### Data for ZnCd4Te5 (Cm): density against biaxial strain in the (001) plane

Calculations with PBEsol in GPAW were used to determine the biaxial strain in the (001) plane at which the density of ZnCd4Te5 (Cm) reaches 5.936 g/cm³, within 0.004 g/cm³. No settings other than -1.5, -1, -0.5 and 0 % were considered in the calculations.

First, a run at -0.5 % is performed, giving 5.910 g/cm³.

The next run used -1.5 %, which gave 5.964 g/cm³. This setting was chosen on the side indicated by physics, since stretching a crystal usually lowers its density and the preceding value was too low.

The target is estimated at about -0.98 % by a straight line through the two latest runs. The nearest setting that can be used is -1 %, and it gives 5.936 g/cm³.

The deviation from the target is within the tolerance. The search was therefore closed.